The target is a band gap of 0.46 eV for Si5Ge (I-4m2), within 0.01 eV. We calculate with PBE in VASP to locate the biaxial strain in the (110) plane that gives it. Runs are available at -1.5, -1, -0.5 and 0 % and at no other setting.

Our first run uses 0 % and returns 0.57 eV. With the first run at an end setting already too high, the search continues in the one direction left open. It tries −0.5 % and obtains 0.51 eV. The last two runs define a straight line that hits the target at about −0.92 %. We calculate at the nearest available setting, −1 %, which gives 0.46 eV. With this the search reaches 0.46 eV within the tolerance and stops.

The following table records all runs of this study in the sequence in which we perform them.

```
strain (%)  band gap (eV)
0                    0.57
−0.5                 0.51
−1                   0.46
```